Suppose we need the volume per atom of HfO2 (Pca2_1) to be 11.08 Å³, within 0.02 Å³. Calculations with vdW-DF3-opt2 in Quantum ESPRESSO tell us which strain along [001] under uniaxial stress achieves this. Calculations are available only at the following settings: -4.5, -3, -1.5 and 0 %.

We begin at 0 % and obtain 11.12 Å³. With the result too high, we can rely on a simple physical fact: stretching a crystal usually gives it more volume. The setting that this suggests next is −1.5 %, and it gives 11.03 Å³. The search ends without a match. The target of 11.08 Å³ lies between the results for −1.5 % and 0 %, two neighbouring settings, yet neither is close enough. Of the two, 0 % comes nearest, with 11.12 Å³. Interpolating linearly between them places the target at roughly −0.7 %.